This section determines the strain along the line at right angles to a shortest lattice vector under uniaxial stress for which VReSe2S2 (single layer) has a band gap of 1.027 eV, with a tolerance of 0.005 eV. The calculations were done with GPAW 26.7.0 at the PBEsol level. All calculations used geometries relaxed beforehand with PBE. Runs are limited to -1, -0.5, 0, +0.5 and +1 %.

Run 1 at +1 % gives 0.999 eV. Starting from an end setting gave a result that is too low. The search therefore proceeds in the one direction left open, to 0 %, where the result is 1.053 eV. A straight line through the last two runs reaches the target at about +0.48 %. The nearest available setting is +0.5 %, which gives 1.024 eV. This is within the tolerance, and the search ends.